My aim was to find the pressure for which the density of ZrNbV2Si4 (Pmm2) comes to 5.9 g/cm³ with an accuracy of 0.1 g/cm³. I did this with MACE-MPA-0 in MACE. My calculations are limited to the settings 0, 4, 8 and 12 GPa.

I began with a run at 0 GPa, which gave 5.5 g/cm³. The value so far was too low. Since pressure raises the density, I moved to 4 GPa, which gave 5.6 g/cm³.

That step was in the right direction, though not large enough, so I kept going to 8 GPa. There I got 5.7 g/cm³. To go further in the same direction, I ran 12 GPa next and obtained 5.9 g/cm³. The result is within the tolerance, which ended the search after four runs.